The ionisation energy of 11 films that contain mercury is calculated one candidate after another with LDA in VASP, until one is within 0.020 eV of 5.264 eV. The calculations used crystal structures relaxed with PBEsol.

Earlier calculations provide the band gap for all candidates, as listed below.

| candidate | crystal structure | film | band gap (eV) |
|---|---|---|---|
| ScGaHgO4(11-20) | R3m | 5.0 Å | 2.372 |
| Ga2HgSe2(010) | C2/m | 9.3 Å | 0.746 |
| MgZnHgTe3(100) | Imm2 | 11.2 Å | 1.121 |
| HgCdSe2(11-20) | P3m1 | 8.7 Å | 1.022 |
| Hg2TeS(11-20) | P3m1 | 8.8 Å | 0.788 |
| HgSe(10-10) | P3_121 | 6.1 Å | 0.703 |
| Hg6Te5Se(010) | Cm | 13.7 Å | 0.170 |
| Hg2SeS(11-20) | P3m1 | 4.3 Å | 1.387 |
| CdHgTeSe(11-20) | P3m1 | 8.9 Å | 0.935 |
| Hg2TeSe(110) | Pmc2_1 | 7.8 Å | 0.549 |
| Zn3CdHgSe5(100) | Imm2 | 8.2 Å | 1.100 |

For films that contain mercury, earlier results indicate that the ionisation energy is mostly higher when the band gap is larger. This rule guided the next choice. Starting with Hg2SeS(11-20), the calculated ionisation energy is 5.716 eV. Too high a value calls for a smaller band gap. The next candidate, CdHgTeSe(11-20) with 0.935 eV, gives 5.621 eV. Because the result is too high, Hg2TeSe(110) is calculated next, as its band gap of 0.549 eV is smaller. It gives 5.273 eV. The result matches the target of 5.264 eV, so this is the crystal sought. The search took three runs.